At which share of Sr replaced by Ba does the formation energy of Sr2I2O (Ibam) reach -2.316 eV/atom, within 0.001 eV/atom? MACE-MPA-0 calculations in MACE answer this. Calculations are available only at 0, 25, 50, 75 and 100 %.

A first calculation at 50 % yields -2.320 eV/atom.

This is too low, and one run does not show which way to go, so a second run is made at 0 %. It gives -2.313 eV/atom.

The last two results, joined by a straight line, point to about 21 %. At 25 %, the nearest setting, the result is -2.316 eV/atom.

The result lies within the tolerance, and the search stops here.

The table below gives every run in the order it was made.

\begin{tabular}{lr}
\hline
share replaced (\%) & formation energy (eV/atom) \\
\hline
50 & -2.320 \\
0 & -2.313 \\
25 & -2.316 \\
\hline
\end{tabular}